### Searching crystals of space group P-6m2 for a wanted formation energy

We look for a formation energy of -0.4135 eV/atom, within 0.0300 eV/atom, among 9 crystals of space group P-6m2, calculating one candidate at a time with PBE+D3(BJ) in GPAW.

Earlier calculations give the volume per atom of each candidate:

```
candidate  volume per atom (Å³)
NbPtMo2S8                 17.91
TiMoSe4                   20.26
Mo2TeSe3                  20.68
GaTe                      29.80
VSbAs2I2                  26.87
TaInSe4                   22.70
NbSbP2Cl2                 23.62
VReS4                     16.19
TiWMo2Se8                 20.00
```

For crystals of space group P-6m2, earlier results suggest that the formation energy is mostly higher when the volume per atom is larger. We let this guide the search.

1. The first candidate is TiWMo2Se8, with a formation energy of -0.7204 eV/atom.
2. This lies below the target. A crystal with a larger volume per atom comes next, namely TaInSe4 (22.70 Å³), and the result is -0.4129 eV/atom.

This crystal meets the target within the tolerance, and the search ends after two runs.